This entry searches for the uniaxial strain along z at which Be2C (Fm-3m) has a shortest interatomic distance of 1.865 Å, within 0.001 Å. All runs use PBE in the unnamed plane-wave code. Runs are available only at -2.5, -2, -1.5, -1, -0.5, 0, +0.5, +1, +1.5, +2 and +3 %.

Starting at −0.5 % gives 1.871 Å. Current value: too high. It is known that stretching a crystal usually moves its atoms apart. That points to −1 %, which gives 1.868 Å. The last two runs, joined by a straight line, point to about −1.50 %. The closest available setting is −1.5 %, which gives 1.865 Å. This is within the tolerance. The search ends.

Runs, in the order made:

```
strain (%)	shortest distance (Å)
-0.5	1.871
-1	1.868
-1.5	1.865
```